The biaxial strain in the (010) plane required for the minimum direct gap of SrTi2PbO6 (Pmm2) to reach 3.70 eV, within a tolerance of 0.01 eV, is located by a series of GLLB-SC runs in GPAW. The geometries used here were obtained from an earlier relaxation with PBEsol. Calculations were restricted to -2.25, -1.5, -0.75 and 0 %.

At 0 %, a value of 3.76 eV is obtained. The value from the first run at an extreme setting was found to be too high, which left settings on one side only. −1.5 % was taken next and gave 3.64 eV. The target is estimated at roughly −0.75 % by a straight line through the last two points. The calculation is performed at the nearest available setting, −0.75 %, giving 3.70 eV. The result falls within the tolerance, and the search was terminated at this point.